We ask at which share of B replaced by Al the band gap of BN (wurtzite) reaches 4.550 eV within 0.020 eV, and answer this with LDA calculations in VASP 6.6.1. We compute this quantity only at 0, 16.7, 66.7, 83.3 and 100 %.

The first run, at 66.7 %, gives 4.612 eV.

A second run at 83.3 % gives 4.550 eV. It is needed because the first value is too high and one run does not show which way to move. The result meets the tolerance, and no further runs are needed.